Worked exercise: using PBEsol in VASP, determine the pressure for which the mean nearest-neighbour distance of Sr2IrS2O2 (I4/mmm) equals 2.337 Å to within 0.003 Å. Runs are available at 0, 2.5, 5 and 7.5 GPa only, so the answer must be sought among these settings.

Starting at 0 GPa, the result is 2.344 Å. Our value is too high at this stage. Since pressure usually brings the atoms closer together, the next setting to try is 2.5 GPa, and it gives 2.328 Å. The target of 2.337 Å lies between the results for 0 GPa and 2.5 GPa, which are neighbouring settings, but neither result is within the tolerance. The closer of the two is 0 GPa, with 2.344 Å. A straight line between the two results reaches the target at about 1.1 GPa.